Finding the biaxial strain in the (001) plane at which Li3V3SeS5 (Cm) reaches a chosen density

Calculations with PET-OMAD-S in UPET are used to find out which biaxial strain in the (001) plane brings the density of Li3V3SeS5 (Cm) to 3.99 g/cm³, to within 0.01 g/cm³. It should be kept in mind that runs are possible only at -1.5, -0.75, 0, +0.75 and +1.5 %.

Starting at 0 %, the calculated value is 3.92 g/cm³. The current result is too low. From physics it is known that stretching a crystal usually lowers its density. Following this, the next run used -0.75 % and gave 3.96 g/cm³. Drawing a straight line through the last two results puts the target at about -1.31 %. The closest available setting is -1.5 %, and there the value is 3.99 g/cm³. This is within the tolerance of the target, so the search ends here.